Calculations with PBEsol in Quantum ESPRESSO 7.5 were run for WO3 (P6/mmm) to find the biaxial strain in the (10-10) plane giving a density of 6.506 g/cm³, within 0.020 g/cm³. The available settings were -3, -2, -1 and 0 %, and no runs were made at other values.

The first run, at 0 %, gave 6.390 g/cm³. The next setting followed from physics: stretching a crystal usually lowers its density. As the value was too low, we ran -1 %, which gave 6.498 g/cm³. This met the requirement, and no further runs were made.